Which of 14 crystals that contain manganese has a formation energy of -0.7157 eV/atom, within 0.0400 eV/atom? To answer this, the formation energy is calculated for one candidate at a time with LDA in the unnamed code. Known values of the mean atomic mass for all candidates appear in the table below.

```
candidate   structure  mean atomic mass (u)
MnRhP4           P2/m                    47
V2Mn2O7          C2/m                    29
MnCoRhGe        F-43m                    72
MnCdO2           P3m1                    50
MnFeNiPt         P4mm                    91
MnCd2NiO4        P3m1                    50
Mn3Sn        P6_3/mmc                    71
Mn6NiIrN2      P4/mmm                    61
NbMnGe          P-62m                    73
MnCoNi3Pt3      P-4m2                   109
Mn2FeCoB4          Pm                    33
MnGaNiRh         Pmmm                    72
MnNi6O8         Fm-3m                    36
MnZnNiRh         Pmmm                    70
```

Earlier results for crystals that contain manganese show that those with a higher mean atomic mass mostly have a higher formation energy, and this guides the choice.

For the first candidate, Mn3Sn, the formation energy comes out as 0.1793 eV/atom. A lower mean atomic mass is needed after this high result, and MnNi6O8, at 36 u, is calculated next, giving -0.9751 eV/atom. The last two results, on a straight line, point to a mean atomic mass near 44 u. Among the candidates not yet calculated, MnRhP4 (47 u) lies nearest and gives -0.7011 eV/atom. Since its value falls within the tolerance, this crystal is the one sought.